Target: a volume per atom of 15.23 Å³ ± 0.08 Å³ for W2MoO9 (Cmmm). The setting varied is biaxial strain in the (100) plane, and each run is a PBEsol calculation in VASP 6.6.1. The available settings are limited to -3, -1.5, 0, +1.5 and +3 %.

At 0 %, the starting point, the result is 15.02 Å³. It is known that stretching a crystal usually gives it more volume. As the value at this point was too low, +1.5 % was chosen next and returned 15.40 Å³. The settings 0 % and +1.5 % are adjacent, and their results bracket 15.23 Å³. Neither is close enough, so no setting is accepted. The nearest result is 15.40 Å³, from +1.5 %, and a straight line between the two points crosses the target at about +0.8 %.